The task is to find, among 10 crystals that contain palladium, one whose density of states near the Fermi level equals 0.234 states/eV per atom within 0.030 states/eV per atom. Calculations with HISS in the unnamed plane-wave code are done one candidate at a time. A prior relaxation with r2SCAN provided the crystal structures. We already know the mean atomic mass of all candidates. It is listed below.

```
candidate  structure  mean atomic mass (u)
AgPd            R-3m                 107.1
NiPdGe2       P2_1/m                  77.6
CuPd            R-3m                  85.0
Pd2Pt7         P-31m                 175.4
NiPd2Sn4          Cm                 106.6
TaPd2           Immm                 131.3
PdPt            R-3m                 150.8
NbPd2           Immm                 101.9
Pd2Mo           Immm                 102.9
AuPd            R-3m                 151.7
```

We draw on earlier results for crystals that contain palladium. In these, a higher mean atomic mass usually comes with a higher density of states near the Fermi level. The search is guided accordingly.

The search starts with Pd2Mo, which gives 0.485 states/eV per atom. The result lies above the target. We therefore turn to a crystal with a lower mean atomic mass: NiPdGe2, at 77.6 u. Its value is 0.239 states/eV per atom. This crystal meets the requirement, and the search ends.